### Finding the strain along [100] under uniaxial stress that gives SiGeO4 (Cmmm) a target minimum direct gap

We look for the strain along [100] under uniaxial stress at which SiGeO4 (Cmmm) has a minimum direct gap of 3.90 eV, within 0.01 eV, using r2SCAN calculations in GPAW. Calculations are available only at the following settings: 0, +1, +2 and +3 %.

We start at 0 % and obtain 3.96 eV. Starting at an extreme setting gave a value above the target. The remaining candidates therefore all lie on one side, and +2 % is tried next. The result is 3.86 eV. Drawing a straight line through the last two results puts the target near +1.2 %. At the nearest setting, +1 %, the result is 3.91 eV. After three runs, the setting +1 % gives 3.91 eV and meets the target of 3.90 eV.